A crystal with a target Young's modulus from a set of crystals that contain bismuth

Target: a Young's modulus of 25 GPa, within 2 GPa, among 11 crystals that contain bismuth. Each candidate is calculated in turn with SevenNet-0 in SevenNet. The table lists the mean nearest-neighbour distance of the candidates, taken from earlier calculations.

```
candidate    structure  mean nearest-neighbour distance (Å)
LuPtBi        P4_2/mmc                                 2.91
SrCaBi          I4/mmm                                 3.28
LaLu2BiO6        P-3m1                                 2.23
NaBi            P4/mmm                                 3.42
CoRuBi2O6       P4/mmm                                 2.11
Mn2NiCuBiSb      P-4m2                                 2.62
Mg10GeBi            C2                                 3.09
Ca3In2Bi4         Pnnm                                 3.10
Ca8BiSb3O2        Amm2                                 2.70
AlIn4BiP4           Cm                                 2.54
BiSb3Te4Se2         Pm                                 2.93
```

In crystals that contain bismuth, earlier results link a larger mean nearest-neighbour distance mostly to a lower Young's modulus. This trend guides which candidate comes next.

LaLu2BiO6 comes first and gives 141 GPa.

Too high, so we move to a larger mean nearest-neighbour distance: NaBi, with 3.42 Å, gives 21 GPa.

The last two results, joined by a straight line, point to a mean nearest-neighbour distance of about 3.38 Å. The nearest candidate left is SrCaBi (3.28 Å), which gives 25 GPa.

The result is within tolerance, and the search ends with this crystal after three runs.